For Cu2GeSe3 (Imm2), the biaxial strain in the (001) plane is varied until the volume per atom is within 0.01 Å³ of 21.24 Å³. All runs use PBEsol in Quantum ESPRESSO. The permitted settings are -0.5, 0, +0.5 and +1 %. No other values can be requested.

At 0 %, the first calculation yields 21.10 Å³. The current value is too low. Since stretching a crystal usually gives it more volume, the next setting is +1 %, which gives 21.24 Å³. That lies within the tolerance, so no further runs are made.